This record follows a search through 12 crystals of space group P-62m for a formation energy of −2.7612 eV/atom, within 0.0900 eV/atom. Each candidate is calculated in turn with WC, using SIESTA 5.4.2.

Before the search, we already know the mean atomic mass of each candidate, as listed below.

| candidate | mean atomic mass (u) |
|---|---|
| NbWSi | 102 |
| La3TiO6 | 56 |
| TaMo2N3 | 69 |
| YGaPt | 118 |
| NbCrSi | 58 |
| TiO | 32 |
| Ca3Ag3Sb2As | 85 |
| NbReSi | 102 |
| RbO | 51 |
| TaNb2N3 | 68 |
| TaW2N3 | 98 |
| Ca3Ag3AsP2 | 65 |

We rely on a trend seen in earlier results for crystals of space group P-62m. Those with a higher mean atomic mass mostly have a higher formation energy.

First we calculate NbCrSi, which gives −0.5222 eV/atom. Since the result exceeds the target, the next choice is TiO, whose mean atomic mass of 32 u is lower. It yields −2.7929 eV/atom. This crystal is the one the search was for. It took two runs to find it.